The goal is a volume per atom of 33.3 Å³ for K2BrCl (P4/mmm), with a tolerance of 0.1 Å³. We vary the biaxial strain in the (001) plane and calculate each case with r2SCAN+rVV10 in the unnamed plane-wave code. Not every setting can be computed. The runs are limited to -1, 0, +1 and +2 %.

The first run, at 0 %, gives 32.8 Å³. Here the result is too low. Since stretching a crystal usually gives it more volume, we can tell where to look rather than guess. The next run uses +2 %, and it yields 33.9 Å³. A linear estimate from the last two runs puts the target at about +0.9 %. The closest setting we can use is +1 %, and it gives 33.3 Å³. We are now within the tolerance, and the search is complete.